# Finding the share of P replaced by Sb that gives LaP (rock salt) a chosen mean nearest-neighbour distance

My aim was to find the share of P replaced by Sb for which the mean nearest-neighbour distance of LaP (rock salt) comes to 3.03 Å with an accuracy of 0.01 Å. I did this with PBE in SIESTA. I could only run the calculations at 0, 25, 50, 75 and 100 %.

At 25 %, where I began, the value came out as 3.10 Å. The value was above the target, but with only one run I did not know in which direction to change the setting. I therefore tried 75 % next and got 3.22 Å. The change was in the wrong direction, so I switched to 0 % on the opposite side and got 3.03 Å. Because this result is within the tolerance of the target, I did not need any further runs.